## Working out the pressure needed for a given maximum zone-centre phonon frequency without LO shift in CaHfSO2 (P4/mmm)

The question was at which pressure the maximum zone-centre phonon frequency without LO shift of CaHfSO2 (P4/mmm) would reach 543.75 cm⁻¹, within 4.00 cm⁻¹, and we answered it with SevenNet-l3i5 calculations in SevenNet 0.13.0. Only the settings 0, 3, 6 and 9 GPa are admissible for the calculations.

The first run, at 0 GPa, gave 487.16 cm⁻¹.
That first run, at the outermost setting, gave a value that was too low. Nothing lay past it, so we went the other way to 6 GPa, and the result was 542.69 cm⁻¹.
That landed within the tolerance, which ended the search.